## Screening of crystals of space group P3m1 that contain selenium for a chosen band gap

To find which of 12 crystals of space group P3m1 that contain selenium has a band gap of 0.704 eV within 0.040 eV, I calculated the candidates one by one using FLEUR at the LDA (VWN) level. Before these calculations, I relaxed the crystal structures with r2SCAN.

For all candidates the mean atomic mass is known beforehand, as shown here.

```
candidate    mean atomic mass (u)
Zn2Cd2SeS3                   66.3
MgPb2Se2S                   104.8
Zn2Pb2SeS3                   90.0
Zn3Cd3Se2S4                  68.3
Cd2TeSe                     107.8
MgCd2Se3                     81.0
BeCd2Se3                     78.5
Hg6Te3Se2S                  148.0
Cd6Te3Se2S                  103.9
CdPbSe2                     119.4
Cd3TeSeS                     96.0
Cd2HgSe3                    110.4
```

For crystals of space group P3m1 that contain selenium, earlier results indicate that the band gap is mostly smaller where the mean atomic mass is higher. I chose the candidates accordingly. A first calculation for Cd3TeSeS gave 0.000 eV. With the result too low, a lower mean atomic mass was called for, and Zn3Cd3Se2S4 (68.3 u) came next, giving 0.913 eV. I estimated the required mean atomic mass at about 74.6 u with a straight line through the last two points. BeCd2Se3, at 78.5 u, was the closest match left and gave 0.673 eV. Its value matches the target of 0.704 eV within the tolerance, so this is the crystal I was looking for.